Setting the ionisation energy of GaP (zinc blende) by adjusting the thickness of a film with (110) faces

Problem: find the thickness of a film with (110) faces for which the ionisation energy of GaP (zinc blende) is 5.296 eV, within 0.006 eV. Method: calculations with PBE+D4, carried out in CP2K. Before these calculations, the structures had been relaxed with PBEsol. We are restricted to runs at 3.8, 7.7, 11.5 and 15.4 Å.

At 15.4 Å, the first calculation gives 5.283 eV. Next comes 11.5 Å, which gives 5.298 eV. It is chosen because the first run, made at the extreme setting, gave a value that was too low, so only settings on the opposite side are left to try. The search is therefore complete after two runs, with the result within the tolerance.